To settle which biaxial strain in the (0001) plane yields a density of 6.898 g/cm³ for LaNdO3 (P3m1), within 0.006 g/cm³, a series of PBE calculations was run in VASP. Runs are available at -1, -0.5, 0, +0.5 and +1 % and at no other settings.

At 0 %, the opening run comes out at 6.878 g/cm³. It is known that stretching a crystal usually lowers its density. Since the value found so far is too low, the search shifts accordingly to -0.5 %, where the result is 6.909 g/cm³. Settings -0.5 % and 0 % sit next to each other in the available range, and the target of 6.898 g/cm³ falls between their results. Neither is close enough to count, however. The best that can be offered is -0.5 %, which gives 6.909 g/cm³, together with a linear estimate of about -0.32 % for where the target would be reached.